**Li2TaNbO6 (R3): finding the strain along [1-100] under uniaxial stress that gives the wanted minimum direct gap**

We look for the strain along [1-100] under uniaxial stress at which the minimum direct gap of Li2TaNbO6 (R3) reaches 3.323 eV, within 0.010 eV, and answer this with PBEsol calculations in VASP. We restrict the search to 0, +1.5, +3 and +4.5 %, since the setup allows runs at these settings only.

Our first run uses 0 % and returns 3.524 eV. At the outermost setting the first run gives a value that is too high. The remaining candidates all lie on one side, and the next run, with +1.5 %, gives 3.453 eV.

Drawing a straight line through the last two results, we expect the target at about +4.2 %. The closest setting we can use is +4.5 %, which gives 3.319 eV. This lies within the tolerance, and the search closes after three runs.

We list the runs from this report in the table below, keeping the order in which they were made.

| strain (%) | minimum direct gap (eV) |
|---|---|
| 0 | 3.524 |
| 1.5 | 3.453 |
| 4.5 | 3.319 |